## Work function of YSc (WC type) as a function of thickness of a film with (11-20) faces

The thickness of a film with (11-20) faces at which the work function of YSc (WC type) equals 3.014 eV, to within 0.010 eV, is found by calculations in Quantum ESPRESSO 7.5 with PBEsol. Only the following settings are available for calculation: 3.4, 6.9, 10.3 and 13.8 Å.

Starting at 3.4 Å gives 2.844 eV. The first run lies at a limit of the range, and its result is too low. Only one direction is left. The run at 10.3 Å gives 3.050 eV.

The results at 3.4 Å and 10.3 Å bracket the target. A run at 6.9 Å, which lies between them, gives 3.014 eV. The tolerance is met, so no further run is needed.

The complete sequence of runs is given in the following table.

| thickness (Å) | work function (eV) |
|---|---|
| 3.4 | 2.844 |
| 10.3 | 3.050 |
| 6.9 | 3.014 |